# Cu3Ag3Pt (Cmcm): setting volume per atom by biaxial strain in the (100) plane

This search looks for the biaxial strain in the (100) plane at which the volume per atom of Cu3Ag3Pt (Cmcm) comes to 14.669 Å³, to within 0.009 Å³. r2SCAN calculations, run in VASP. Runs are possible only at -0.5, 0, +0.5 and +1 %.

Run 1: -0.5 %, result 14.488 Å³. Current result: too low. Because stretching a crystal usually gives it more volume, 0 % is the setting to try next. The run gives 14.552 Å³. Straight-line estimate: +0.91 %. Next run at +1 %, the nearest available, returns 14.670 Å³. At +1 % the result, 14.670 Å³, meets the target of 14.669 Å³.